This brief searches 9 crystals of space group I4/mcm for a volume per atom of 12.02 Å³ within 0.60 Å³. Candidates are calculated one by one with r2SCAN in VASP. The mean atomic mass of each candidate is already known and is listed below.

| candidate | mean atomic mass (u) |
|---|---|
| SrPbO3 | 68.56 |
| Mo2B | 67.57 |
| GaInSe2 | 85.62 |
| GaAgTe2 | 108.20 |
| AgAuI2 | 139.66 |
| WP2 | 81.93 |
| V5SiB2 | 38.05 |
| GaCuTe2 | 97.12 |
| PbSe2 | 121.71 |

Earlier results for crystals of space group I4/mcm show that those with a higher mean atomic mass mostly have a larger volume per atom, which guides the choice. The search starts with PbSe2, which gives 27.28 Å³. Above target. Next is SrPbO3, whose mean atomic mass is lower, at 68.56 u. It returns 14.86 Å³. The straight line through the two latest results meets the target at a mean atomic mass near 56.41 u. The next candidate, Mo2B (67.57 u), returns 12.18 Å³. That matches the target of 12.02 Å³ within the tolerance, so this is the crystal looked for, found after three runs.